The aim of this search is a density of 3.815 g/cm³ within 0.300 g/cm³ among 11 crystals of two elements. The density of each candidate was calculated individually with PBEsol in VASP. The following table lists the mean atomic mass of each candidate, which was known before the search.

\begin{tabular}{lrr}
\hline
candidate & structure & mean atomic mass (u) \\
\hline
Ge5C3 & Pmm2 & 49.90 \\
TaRu & P4/mmm & 141.01 \\
Nb2S5 & Pmm2 & 49.44 \\
NiAs & Cmc2\_1 & 66.81 \\
In3Sb & Pmm2 & 116.55 \\
SiC5 & P3m1 & 14.69 \\
Ni3Pd & Cmmm & 70.62 \\
Fe3Sn2 & R-3m & 80.99 \\
Ni3Ge & P6\_3/mmc & 62.18 \\
Fe2Ni & antifluorite & 56.79 \\
In5Ag & P4/mmm & 113.66 \\
\hline
\end{tabular}

I picked the next candidate using a trend seen in earlier results for crystals of two elements, where those with a higher mean atomic mass mostly also have a higher density.

1. Starting with Ge5C3, I obtain 5.893 g/cm³.
2. Since the result exceeds the target, the next candidate has a lower mean atomic mass. I took SiC5 (14.69 u) and obtained 3.395 g/cm³.
3. Because this is too low, I picked Nb2S5 next, with a higher mean atomic mass (49.44 u). The calculation yields 3.716 g/cm³.

This crystal is therefore the one I was looking for.